Which biaxial strain in the (001) plane gives BP (zinc blende) a minimum direct gap of 3.261 eV, within 0.020 eV? Calculations with PBE, carried out in VASP 6.6.1, settle this. Calculations are available only at 0, +0.8, +1.6 and +2.4 %.

A first run at 0 % gives 3.393 eV.
The opening run, at an outermost setting, returned a value above the target. All remaining candidates lie on one side of it. The search continues with +1.6 %, which gives 3.131 eV.
A linear estimate based on the two most recent runs gives about +0.81 %. The nearest setting available is +0.8 %, and the result there is 3.259 eV.
This meets the target of 3.261 eV within the tolerance. Three runs were needed in total.